The question is at which biaxial strain in the (010) plane the volume per atom of WMo3Se8 (Imm2) reaches 20.177 Å³, within 0.050 Å³. This can be answered with calculations using PET-OMat-S+D3(BJ) in UPET 0.3.1. The set of settings is fixed at 0, +1.2, +2.4 and +3.6 %, and runs outside that set are not possible.

At 0 % the result is 19.829 Å³. The value so far is too low. Since stretching a crystal usually gives it more volume, the next setting to try is +2.4 %, which gives 20.540 Å³. A straight line through the last two runs reaches the target at about +1.2 %. The nearest available setting is +1.2 %, which gives 20.180 Å³. This result is close enough to 20.177 Å³, and the search ends after three runs.